The aim is to identify which of 11 crystals that contain aluminium has a minimum direct gap of 4.85 eV, to within 0.10 eV. The minimum direct gap is calculated with G0W0@PBEsol in VASP 6.6.1, one candidate at a time. Structural relaxation had been carried out beforehand with PBEsol, and the resulting structures were used without further change. The table below gives the mean atomic mass of the candidates, known before the search begins.

```
candidate	structure	mean atomic mass (u)
AlInCu2O4	P-3m1	42
AlGa3Sb4	P-43m	90
GaAl3N4	P3m1	26
Al2Os	I4/mmm	81
ScAlN2	R-3m	25
AlAs	wurtzite	51
AlGaPN	Pmc2_1	35
GaAlN2	P4/mmm	31
AlB3As4	P-43m	45
LiMgAlF6	P312	19
GaAlAs2	P-4m2	62
```

Earlier results for crystals that contain aluminium show that those with a higher mean atomic mass mostly have a smaller minimum direct gap. This tendency guides the choice of candidates here.

The first candidate is AlGaPN, with a minimum direct gap of 1.19 eV. Since the result falls short of the target, the next candidate is chosen with a lower mean atomic mass. This is LiMgAlF6, with a mean atomic mass of 19 u, and its calculation yields 12.25 eV. Drawing a straight line through the two most recent results, the target corresponds to a mean atomic mass of roughly 30 u. Among the candidates left, GaAlN2, with 31 u, lies closest, and its calculation gives 3.57 eV. Linear estimation from the two latest results indicates a mean atomic mass of about 29 u. Of those remaining, GaAl3N4 (26 u) is the nearest, and it gives 4.84 eV. This crystal is therefore the one that was sought, and the search ends after four runs.